Finding the biaxial strain in the (001) plane at which HfTi3O8 (C222) reaches a target density

For HfTi3O8 (C222), the aim is to find the biaxial strain in the (001) plane at which the density comes to 5.14 g/cm³, within 0.01 g/cm³, using PET-OMat-S calculations in UPET. Within this work, runs are possible at -3, -2, -1 and 0 % and at no other settings.

A first run is made at 0 % and gives 5.05 g/cm³. It is known that stretching a crystal usually lowers its density. With the present value too low, the next run therefore uses -1 %, which yields 5.09 g/cm³. According to a linear estimate from the last two runs, the target lies near -2.2 %. The closest available setting, -2 %, gives 5.14 g/cm³. Here the tolerance is met, and the search stops after three runs in total.